Our goal here is a band gap of 3.54 eV for Li2O (antifluorite), within 0.09 eV. We vary the share of Li replaced by Na and calculate each setting with HSE06@PBE in GPAW 26.7.0. Before these calculations, we relax the crystal structures with a different method, PBEsol. The runs are limited to 0, 25, 62.5, 87.5 and 100 %, and nothing in between.

We begin with 25 %, which gives 5.48 eV.

We're above the target, but with a single run we can't tell which direction helps. So we run at 87.5 % and get 3.70 eV.

We move in the right direction, just not far enough. Next comes 100 %, and it gives 3.48 eV.

That is within the tolerance, so we stop here after three runs.

Interpolating between our runs, exactly 3.54 eV lies at about 96.6 %.